This memo describes a search for the pressure at which SrSnS3 (R3m) has a band gap of 0.361 eV, within 0.006 eV. Each run is a calculation with PBE in GPAW. The crystal structures had been relaxed with rev-vdW-DF2 before these calculations were run. Only the settings 0, 1.5, 3, 4.5 and 6 GPa can be used for the calculations.

Starting at 0 GPa, the calculation gives 0.334 eV. The starting setting sat at the edge of what is available, and the value it produced is too low. That leaves only settings on one side. Running 3 GPa next gives 0.389 eV. A linear estimate from the last two runs puts the target at about 1.5 GPa. We run the nearest available setting, 1.5 GPa, and get 0.359 eV. That is within the accepted range of the target, so the search finishes here.